## Screening crystals of three elements by formation energy

Using GPAW 26.7.0 with r2SCAN, the formation energy is calculated for one candidate at a time, to find which of 11 crystals of three elements has a value of -2.17 eV/atom, within 0.08 eV/atom. The following table gives the mean atomic mass of all candidates, which is known beforehand.

| candidate | mean atomic mass (u) |
|---|---|
| InAu3Sb2 (I4/mmm) | 158.21 |
| SiGeO4 (P-3m1) | 27.45 |
| Sc3C2Cl (P-3m1) | 32.39 |
| Na2BrN (P-6m2) | 34.97 |
| K5NaSe3 (P-62m) | 50.60 |
| Ba4BiSb (P4/mmm) | 146.68 |
| ScGa5N6 (P3m1) | 39.80 |
| GeSnTe2 (P4/mmm) | 111.63 |
| K2SnBr6 (P4/mnc) | 75.15 |
| MgZnO2 (Fd-3m) | 30.42 |
| Al2Ga3Sb5 (Imm2) | 87.19 |

Earlier results for crystals of three elements show that those with a higher mean atomic mass mostly also have a higher formation energy. This was used to guide the choice of candidates. Starting with K2SnBr6, the formation energy comes out as -1.49 eV/atom. This is too high, so the next candidate has a lower mean atomic mass: Sc3C2Cl, with 32.39 u. It gives -1.26 eV/atom. The result for Sc3C2Cl does not follow the rule of thumb and lies further from the target. This means that other things besides the mean atomic mass play a part, and the search goes on. Since the result is above the target, a crystal with a lower mean atomic mass is chosen next. This is SiGeO4, whose mean atomic mass is 27.45 u, and it gives -2.20 eV/atom. This result is close enough to the target of -2.17 eV/atom, so the search ends with this crystal after three runs.